Which of 12 crystals with the antifluorite structure has a maximum zone-centre phonon frequency without LO shift of 131.5 cm⁻¹, within 6.0 cm⁻¹? We calculate the maximum zone-centre phonon frequency without LO shift with SevenNet-0 in SevenNet, one candidate at a time. Here is the volume per atom for each candidate, taken from earlier calculations.

| candidate | volume per atom (Å³) |
|---|---|
| Fe2Ni | 13.309 |
| Rb2S | 40.138 |
| Rb2Te | 53.260 |
| In2Cd | 28.433 |
| Hf2Co | 19.748 |
| Ga2Pt | 18.033 |
| In2Pt | 22.746 |
| Pd2Si | 15.790 |
| Ta2Co | 17.161 |
| Mg2Sb | 27.161 |
| V2Co | 14.193 |
| V2Ni | 14.286 |

In crystals with the antifluorite structure, volume per atom and maximum zone-centre phonon frequency without LO shift mostly move in opposite directions: a larger volume per atom goes with a lower maximum zone-centre phonon frequency without LO shift. Earlier results show this, and we use it here. The search begins with In2Cd, which gives 102.5 cm⁻¹. Below the target. Next candidate: In2Pt, with a smaller volume per atom of 22.746 Å³. Result: 109.7 cm⁻¹. Since the result is too low, we choose a crystal with a smaller volume per atom. This is Hf2Co, at 19.748 Å³. Its result is 106.7 cm⁻¹. The result for Hf2Co moved away from the target. This goes against the rule of thumb. So volume per atom is not all that counts. The search goes on. Since the result is too low, we choose a crystal with a smaller volume per atom. This is V2Ni, at 14.286 Å³. Its result is 256.7 cm⁻¹. From a straight line through the two most recent points, a volume per atom of about 18.845 Å³ is expected to meet the target. Among those left, Ga2Pt (18.033 Å³) is nearest, and its result is 135.4 cm⁻¹. So Ga2Pt is the answer. Its value of 135.4 cm⁻¹ meets the target of 131.5 cm⁻¹.